The task here is to find the biaxial strain in the (100) plane that brings the density of Co3NiCu4 (C2) to 8.82 g/cm³, with a tolerance of 0.01 g/cm³. The answer comes from calculations with MACE-MPA-0 using MACE 0.3.16. Calculations are available only at the following settings: -1, -0.5, 0, +0.5 and +1 %.

The search begins at 0 %, where the result is 8.88 g/cm³.

The value so far is too high. Since stretching a crystal usually lowers its density, the next setting should lie on the side this indicates, so we try +1 %. It gives 8.76 g/cm³.

A straight line through the last two runs reaches the target at about +0.50 %. The nearest available setting is +0.5 %, which gives 8.82 g/cm³.

With this, the target of 8.82 g/cm³ is met within the tolerance, and the search is complete.